## Which of the crystals that contain magnesium has the wanted shear modulus

The aim is a shear modulus of 16 GPa, within 1 GPa, among 8 crystals that contain magnesium. Each candidate gets its own BLYP+D3(BJ) calculation in SIESTA 5.4.2. The table below collects the volume per atom of each candidate, known from previous calculations.

| candidate | structure | volume per atom (Å³) |
|---|---|---|
| MgTe | rock salt | 25.3 |
| Mg2Si | antifluorite | 20.3 |
| Mg3Sb2 | P-3m1 | 25.0 |
| Mg3Bi2 | P-3m1 | 26.8 |
| Mg3As2 | P-3m1 | 20.2 |
| Mg3TeSeS | Imm2 | 26.5 |
| Mg2ZnCdTe4 | P3m1 | 32.2 |
| Mg2ZnCdSe4 | P3m1 | 25.8 |

Earlier results for crystals that contain magnesium show that those with a larger volume per atom mostly have a lower shear modulus. This guides the choice among the candidates.

1. The search starts with Mg2Si, whose shear modulus comes out at 54 GPa.
2. Above target, so the next pick is Mg2ZnCdTe4, whose volume per atom, 32.2 Å³, is larger. Result: 13 GPa.
3. Too low. Next is Mg3TeSeS, which has a smaller volume per atom (26.5 Å³), giving 14 GPa.
4. The result lies below the target, so the search moves to a smaller volume per atom. Mg2ZnCdSe4, at 25.8 Å³, gives 16 GPa.

Close enough to 16 GPa. This crystal is the one, found after four runs.